At which strain along [1-100] under uniaxial stress does the volume per atom of Al2PN (R3m) reach 15.02 Å³, within 0.01 Å³? We answer this with r2SCAN+D3(BJ)-ATM calculations in the unnamed plane-wave code. Runs can be performed at -0.8, 0, +0.8 and +1.6 %, but not at any intermediate setting.

The first calculation, at 0 %, yields 14.88 Å³. Given that stretching a crystal usually gives it more volume, we step from a result that is too low to +0.8 %. There we find 14.95 Å³. Drawing a straight line through the latest two points puts the target near +1.60 %. At +1.6 %, the closest setting, the result is 15.01 Å³. That result meets the target of 15.02 Å³ within the tolerance, and we stop after three runs.